At what biaxial strain in the (100) plane does TaVO4 (Cmmm) reach a strain normal to the plane of 0.362 %, within 0.040 %? Calculations with PET-OMat-S in UPET 0.3.1 can answer that, as follows. Runs can be set up at -1, -0.5, +0.5 and +1 %, but not at any setting other than these.

The first run, at -0.5 %, gives 0.180 %.
Here it helps to recall that a crystal that is stretched in a plane usually gets thinner across it. The value is currently too low, so the next run uses -1 % and gives 0.374 %.
That counts as a match for the target, and the search is finished after two runs.